At which pressure does the density of NbMoSeS3 (P3m1) reach 5.33 g/cm³, within 0.03 g/cm³? We answer this with r2SCAN+D3(BJ) calculations in GPAW. The available settings are 0, 1.5, 3 and 6 GPa. No other settings can be run.

At 0 GPa, the first run gives 5.24 g/cm³.

The last result is too low, and pressure raises the density. The next setting is 1.5 GPa. It yields 5.40 g/cm³.

Between 0 GPa and 1.5 GPa there is no further setting to try. Their results enclose 5.33 g/cm³, yet neither is within the tolerance. The closer one is 1.5 GPa, at 5.40 g/cm³. A linear estimate places the target near 0.8 GPa.